The ionisation energy as a selection criterion for films that contain tantalum

Target: an ionisation energy of 6.51 eV, within 0.08 eV, among 10 films that contain tantalum. Method: r2SCAN in the unnamed plane-wave code, one candidate per run.

The following values of band gap come from earlier calculations on the candidates.

```
candidate	crystal structure	film	band gap (eV)
TaVO5(010)	P2_1/m	9.3 Å	1.5
LiTaO3(11-20)	R3c	7.8 Å	3.6
TaBO4(100)	I4_1/amd	9.3 Å	3.4
LaTaO4(100)	I-4m2	10.0 Å	2.8
LaTaSiGeO8(100)	I-4m2	6.9 Å	3.4
SrTa2O6(11-20)	P-31m	5.3 Å	4.9
TaGaO4(010)	P2/c	11.2 Å	3.7
Mg2TaN3(010)	C2/m	13.9 Å	0.6
ScTaO4(100)	Cmmm	10.0 Å	0.6
TaNbO5(010)	P2_1/m	9.6 Å	2.5
```

The choice of candidates is guided by a trend seen in earlier results for films that contain tantalum: where the band gap is larger, the ionisation energy is mostly higher as well. Candidate 1 is LiTaO3(11-20), giving 7.33 eV. The result lies above the target, which points to a smaller band gap. The next candidate is TaNbO5(010), with 2.5 eV, and it gives 6.47 eV. This value satisfies the tolerance, and the search among the crystals stops with this one.